The question here is which biaxial strain in the (010) plane gives Ta2ReWS8 (Pmm2) a density of 7.39 g/cm³, to within 0.02 g/cm³. Calculations with PBE+D3(BJ), run in VASP, are used to answer it. We can perform runs at -1, 0, +1 and +2 %, but at no other settings.

A first calculation at +1 % returns 7.53 g/cm³.

The value so far is too high. Since stretching a crystal usually lowers its density, the next run moves to +2 %, which gives 7.40 g/cm³. That is within the tolerance, and no further run is needed.